The target is a density of 6.729 g/cm³ for Zr2VN3 (I4/mmm), with a tolerance of 0.020 g/cm³. The setting varied is the biaxial strain in the (001) plane. Each run uses PBEsol in VASP 6.6.1. Only the settings -1, 0, +1 and +2 % were available for the runs.

A first calculation at 0 % returns 6.946 g/cm³. The value obtained so far is too high. Since stretching a crystal usually lowers its density, the search moves to +2 %. This run gives 6.730 g/cm³. The tolerance is met, and the search stops after two runs.